**Finding the strain along [1-100] under uniaxial stress that gives TiNbMo2S8 (P3m1) a desired volume per atom**

To find out which strain along [1-100] under uniaxial stress gives TiNbMo2S8 (P3m1) a volume per atom of 17.677 Å³, within 0.020 Å³, we carry out a series of PBE+D3(BJ) calculations in VASP. Calculations are available only at the following settings: -3, -2, -1 and 0 %.

A first calculation at 0 % yields 17.820 Å³. With the result too high, we can rely on a simple physical fact: stretching a crystal usually gives it more volume. The setting that this suggests next is -2 %, and it gives 17.613 Å³.

Following a straight line through the previous two results leads to about -1.4 %, so the next run is at -1 %. It gives 17.715 Å³. The two neighbouring settings -2 % and -1 % bracket the target of 17.677 Å³, and neither comes within the tolerance. The nearer result belongs to -1 % and equals 17.715 Å³. Drawing a straight line between the two results suggests that the target would be reached at about -1.4 %.

It is useful to see these runs side by side, so the table below repeats each of them in the order in which it was made.

| strain (%) | volume per atom (Å³) |
|---|---|
| 0 | 17.820 |
| -2 | 17.613 |
| -1 | 17.715 |